**Locating a crystal of required effective electron mass among crystals that contain lutetium**

The task is to find, among 12 crystals that contain lutetium, one with an effective electron mass of 0.24 mₑ ± 0.03 mₑ. The candidates are calculated one after another with PBEsol in VASP.

Earlier calculations have already determined the minimum direct gap of each candidate. These values are listed here.

\begin{tabular}{lrr}
\hline
candidate & structure & minimum direct gap (eV) \\
\hline
NaLuHf2O6 & Pmm2 & 3.5 \\
LuYAl2O6 & P3m1 & 3.1 \\
Lu3InN4 & I4/mmm & 0.6 \\
Lu2Pb2O7 & C2/m & 1.2 \\
Lu2AlGaS5O & Cm & 0.9 \\
LuScIn2N4 & P2/m & 2.0 \\
Lu2ScAlO6 & I4/m & 3.6 \\
LaLu5Al2O12 & Cm & 4.0 \\
LuTaO4 & Pnc2 & 3.7 \\
CsLuC2O6 & C2/c & 4.6 \\
NaLuC4 & Cm & 2.9 \\
LaLuSe3 & C2/m & 1.0 \\
\hline
\end{tabular}

Earlier results for crystals that contain lutetium show that those with a larger minimum direct gap mostly have a larger effective electron mass. This guides the choice of candidates.

For Lu2ScAlO6, chosen first, the result is 0.93 mₑ.

Since the value exceeds the target, we turn to a crystal with a smaller minimum direct gap, Lu2AlGaS5O (0.9 eV). Its result is 0.32 mₑ.

This is too high, so a crystal with a smaller minimum direct gap is taken next: Lu3InN4, with 0.6 eV. It gives 0.21 mₑ.

Its result lies within the tolerance, so this is the crystal that was looked for.